Screening crystals that contain gallium for a target bulk modulus

The search covers 10 crystals that contain gallium and stops at one whose bulk modulus is 173.1 GPa, within 5.0 GPa. Calculations use SevenNet-l3i5+D3(BJ) in SevenNet, one candidate per run. Earlier calculations provide the mean nearest-neighbour distance for the candidates as follows.

\begin{tabular}{lr}
\hline
candidate & mean nearest-neighbour distance (Å) \\
\hline
BaGaBH2O3 (P6\_3/m) & 1.67 \\
Y3AlGa2N6 (Cm) & 2.01 \\
AlGa10InAs2P10 (P1) & 2.32 \\
ScAlGa2S6 (R3) & 2.40 \\
GaIn3Se3S (Cm) & 2.54 \\
AlGaCu2O4 (P-3m1) & 1.89 \\
AlGaSbAs (R3m) & 2.50 \\
Li2Ga2SeS3 (C2) & 2.32 \\
AlGa4InN6 (Cm) & 1.94 \\
Al2GaInSbAs3 (Cm) & 2.51 \\
\hline
\end{tabular}

In crystals that contain gallium, the bulk modulus is mostly lower when the mean nearest-neighbour distance is larger, as earlier results show. The search uses this trend to pick candidates.

1. The first candidate is AlGaSbAs, with a bulk modulus of 62.7 GPa.
2. With the value too low, AlGa4InN6 follows, with a smaller mean nearest-neighbour distance of 1.94 Å. It yields 172.8 GPa.

With this value inside the tolerance, the crystal is the one sought, and the workflow finishes after two runs.